The task is to find the biaxial strain in the (0001) plane that brings the density of Al3InO6 (R3) to 5.03 g/cm³, within 0.01 g/cm³. Each run uses PBEsol in VASP 6.6.1. Runs are possible at -1.2, 0, +1.2 and +2.4 % only.

The first run, at 0 %, gives 5.11 g/cm³. The value so far is too high. Since stretching a crystal usually lowers its density, the search moves to +2.4 %, which gives 4.95 g/cm³. The last two runs, joined by a straight line, point to about +1.2 %. The search takes +1.2 %, the nearest available, and obtains 5.03 g/cm³. With this result inside the tolerance, the search concludes after three runs.

The following table gives all runs in the order in which they were made.

\begin{tabular}{lr}
\hline
strain (\%) & density (g/cm³) \\
\hline
0 & 5.11 \\
2.4 & 4.95 \\
1.2 & 5.03 \\
\hline
\end{tabular}